To find at which pressure the density of MgO (rock salt) comes to 3.652 g/cm³, within 0.006 g/cm³, we ran calculations with PBEsol in Quantum ESPRESSO. Only the settings 0, 1.5, 3 and 4.5 GPa can be used for the calculations.

The first run, at 0 GPa, gives 3.571 g/cm³. The value so far is too low. Since pressure raises the density, the next run moves to 3 GPa, which gives 3.637 g/cm³. Going the same way, further than before, the run at 4.5 GPa gives 3.669 g/cm³. The search ends without a setting inside the tolerance. Settings 3 GPa and 4.5 GPa are neighbours, and their results bracket 3.652 g/cm³ without either falling within range. Of the two, 3 GPa comes closest with 3.637 g/cm³. Interpolating linearly between them puts the target at about 3.7 GPa.